Among 9 crystals that contain cadmium, which one reaches a formation energy of −0.89 eV/atom within 0.05 eV/atom? PBE calculations in VASP test one candidate at a time.

Earlier calculations give the mean nearest-neighbour distance of each candidate:

```
candidate	structure	mean nearest-neighbour distance (Å)
Ca2Zn2CdO5	R3m	2.093
Mg2Zn3Cd2S7	R3m	2.411
Cd4Hg2TeS5	P3m1	2.596
MgZnCd2Te3Se	Pm	2.674
Cd5Te2Se2S	Cm	2.677
BaMn2CdO6	P-6m2	2.084
ZnCd2TeSeS	Pmn2_1	2.572
Ba3Cd2Sb4	C2/m	3.138
ZnCd6Te6Se	Cm	2.764
```

The search is guided by a trend seen in earlier results for crystals that contain cadmium: where the mean nearest-neighbour distance is larger, the formation energy is mostly higher as well. Starting with ZnCd6Te6Se, the result is −0.48 eV/atom. The result is too high. A crystal with a smaller mean nearest-neighbour distance follows, Cd4Hg2TeS5 at 2.596 Å, and gives −0.43 eV/atom. This goes against the rule of thumb: the value for Cd4Hg2TeS5 lies further from the target. Other factors besides the mean nearest-neighbour distance play a part. Since the value lies above the target, Mg2Zn3Cd2S7 is chosen next for its smaller mean nearest-neighbour distance of 2.411 Å. It yields −0.91 eV/atom. This crystal meets the target of −0.89 eV/atom within the tolerance and is the one that was looked for.